## Search over pressure for a chosen mean nearest-neighbour distance of Al3GaB2N6 (P3m1)

The task is to find the pressure at which the mean nearest-neighbour distance of Al3GaB2N6 (P3m1) reaches 1.7105 Å, within 0.0010 Å. Each run is a PBEsol calculation in VASP 6.6.1. The set of permitted settings is limited to 0, 4, 8 and 12 GPa.

At 0 GPa, the first run yields 1.7271 Å.

The current value is too high. Since pressure usually brings the atoms closer together, the next run uses 8 GPa, which gives 1.7105 Å. This value is close enough to the target, and the search stops here.